# Control of the density of GaCuO2 (I4mm) through the pressure

We sought the pressure at which the density of GaCuO2 (I4mm) reaches 6.567 g/cm³, within 0.060 g/cm³. The density was calculated with r2SCAN+D3(BJ) in the unnamed code. Only 0, 4, 8, 12 and 16 GPa are available as settings for the runs.

The run at 0 GPa gives 5.430 g/cm³. It is known that pressure raises the density. The result so far was too low, so the next setting was 4 GPa. This gave 5.687 g/cm³.

The linear estimate is 17.7 GPa. The nearest setting we can use is 16 GPa. It gives 6.599 g/cm³. The target was 6.567 g/cm³, and this result is within the tolerance. The search ended after three runs.

All runs described above are collected in the following table, in order.

```
pressure (GPa),density (g/cm³)
0,5.430
4,5.687
16,6.599
```